Goal: the share of Rb replaced by K at which the band gap of Rb2NiO2 (I4/mmm) reaches 1.061 eV, within 0.010 eV. Calculations with PBE in VASP answer this. The available settings are limited to 0, 25, 50, 75 and 100 %.

At 50 %, the first run gives 0.979 eV. The value is too low, but a single run cannot tell which way to move. At 25 % we get 1.013 eV. The last step went the right way but not far enough, so the next run is at 0 %, further on. It gives 1.057 eV. The result meets the target of 1.061 eV within tolerance, and the search is complete.